Among 13 crystals with the cubic perovskite structure, we look for one with an elastic constant C12 of 25 GPa, within 5 GPa. The elastic constant C12 is calculated with SevenNet-l3i5 using SevenNet, for one candidate after another. The table below lists the mean nearest-neighbour distance of each candidate, taken from earlier calculations.

```
candidate  mean nearest-neighbour distance (Å)
KPbF3                                   2.6217
BaPbO3                                  2.3592
KPbBr3                                  3.2312
BaTaO3                                  2.2363
YAlO3                                   2.0135
TiBiO3                                  2.1383
RbSnF3                                  2.5661
AlCoO3                                  1.9623
CsCaF3                                  2.4802
BaNbO3                                  2.2493
ScAlO3                                  1.9750
LaAlO3                                  2.0633
LaFeS3                                  2.4508
```

Earlier results for crystals with the cubic perovskite structure show that those with a larger mean nearest-neighbour distance mostly have a lower elastic constant C12, and this guides the choice of candidates.

The first candidate is BaNbO3, with an elastic constant C12 of 97 GPa. Too high. KPbF3, with a larger mean nearest-neighbour distance of 2.6217 Å, comes next. It yields 18 GPa. A straight line through the last two results puts the target at a mean nearest-neighbour distance of about 2.5887 Å. Of the remaining candidates, RbSnF3 comes nearest, with 2.5661 Å, and gives 23 GPa. This matches the target within the tolerance, so this crystal is the one we were looking for.